### Which shear strain between [11-20] and [0001] gives GaIn3O6 (R3) the wanted mean nearest-neighbour distance

The goal is the shear strain between [11-20] and [0001] that brings the mean nearest-neighbour distance of GaIn3O6 (R3) to 2.0698 Å, with a tolerance of 0.0006 Å. The runs use CHGNet 0.3.0 in the chgnet package. Only the settings 0, +1.5, +3 and +4.5 % are available for runs.

A first run at 0 % returns 2.0721 Å. The first run uses a setting at the end of the available range and gives a value that is too high. Only settings on one side remain, so the next run uses +1.5 %, which gives 2.0698 Å. That is within the tolerance, which ends the search after two runs.